MgF2 (rutile): finding the biaxial strain in the (001) plane that gives a target in-plane stress

The aim was an in-plane stress of -1.35 GPa for MgF2 (rutile), within 0.20 GPa, by varying the biaxial strain in the (001) plane. Calculations used CHGNet 0.3.0 in the chgnet package. Only -1.6, -0.8, +0.8 and +1.6 % are available as settings for the runs.

We started at -1.6 %. This gives -2.67 GPa.

It is known that more stretching needs more tensile stress. The result so far was too low, so the next setting was -0.8 %. This gave -1.25 GPa.

The search stops here, since the result matches -1.35 GPa within the tolerance.